### VSnAs2Cl2 (P2/m): setting the density by pressure

For VSnAs2Cl2 (P2/m), we search for the pressure that gives a density of 4.93 g/cm³, with a tolerance of 0.01 g/cm³. The calculations use rVV10 in the unnamed code. You can pick from 0, 0.5, 1, 1.5 and 2 GPa, and no other settings are possible for the runs.

The first run, at 0 GPa, gives 4.74 g/cm³. A value that is too low has to be corrected, and because pressure raises the density, the correction means going to 0.5 GPa. That run gives 4.79 g/cm³.

A linear estimate from the last two runs points to about 1.90 GPa. We take 2 GPa, the closest available setting, and get 4.93 g/cm³. This is within the tolerance of the target, so the search stops here.

The table below lists every run described above, in the order in which it was made.

| pressure (GPa) | density (g/cm³) |
|---|---|
| 0 | 4.74 |
| 0.5 | 4.79 |
| 2 | 4.93 |